# Adjusting the pressure to reach a target minimum direct gap in ScGe2SbTe5 (P3m1)

At which pressure does the minimum direct gap of ScGe2SbTe5 (P3m1) reach 0.346 eV? We allow a tolerance of 0.007 eV and find the answer with rev-vdW-DF2 calculations in Quantum ESPRESSO. It helps to know from the start that runs are possible only at 0, 0.5, 1 and 2 GPa and at no setting in between.

The first run, at 0 GPa, gives 0.384 eV.

With 0.5 GPa, the next run gives 0.346 eV. We chose this setting because the first run, made at one end of the range, gave a value that was too high, which leaves only the settings on one side.

This is close enough to the target of 0.346 eV, so the search ends after two runs.